# BP (zinc blende): search over biaxial strain in the (111) plane for a target density

I want to find the biaxial strain in the (111) plane at which the density of BP (zinc blende) reaches 3.128 g/cm³, within 0.020 g/cm³, using PET-OMAD-S calculations in UPET. For this, I am restricted to runs at -4.5, -3, -1.5 and 0 %.

Starting at 0 %, I get 3.007 g/cm³. So far the result is too low. I know that stretching a crystal usually lowers its density, so the next setting to try was -1.5 %. It gave 3.085 g/cm³. A straight line through the last two runs reaches the target at about -2.3 %. The nearest setting available is -3 %, which gives 3.164 g/cm³. End of search, no setting found. The results for the neighbouring settings -3 % and -1.5 % bracket 3.128 g/cm³, yet both miss the tolerance. Best is -3 %, giving 3.164 g/cm³. By linear interpolation the target would sit near -2.3 %.